A search among crystals that contain silver for a given minimum direct gap

The goal was to identify which of 11 crystals that contain silver has a minimum direct gap of 0.7 eV to within 0.1 eV. For this purpose, the minimum direct gap was calculated with PBEsol in SIESTA, one candidate after another. The structures entering the calculations were taken from an earlier relaxation with HSE06.

For all candidates, the mean atomic mass is available in advance and is summarized below.

| candidate | mean atomic mass (u) |
|---|---|
| GaAg2BS4 (I-4) | 53 |
| CdAg2SiTe4 (I-4) | 108 |
| AgInTe2 (I-42d) | 119 |
| VAg3Te4 (P-43m) | 111 |
| ZnAg2SiTe4 (I-4) | 102 |
| InAg2BS4 (I-4) | 59 |
| MgAg2SiTe4 (I-4) | 97 |
| Ag2SiSe3 (Cmc2_1) | 80 |
| AlAgSe2 (I-42d) | 73 |
| ScAgSeS (R3m) | 66 |
| CdAg2SiTe4 (I-42m) | 108 |

Earlier results for crystals that contain silver show that those with a higher mean atomic mass mostly have a smaller minimum direct gap, and this trend guided the choice among the candidates.

We began with CdAg2SiTe4 (I-42m), for which the calculation yields 0.3 eV. As the value lies below the target, the search continued with MgAg2SiTe4, which has a lower mean atomic mass of 97 u and gives 1.0 eV. Going by a linear estimate through the last two results, the target lies at a mean atomic mass near 102 u. Among the remaining crystals, ZnAg2SiTe4 is closest with 102 u, and it gives 0.7 eV. Its value matches the target of 0.7 eV within the tolerance, so this is the crystal that was sought.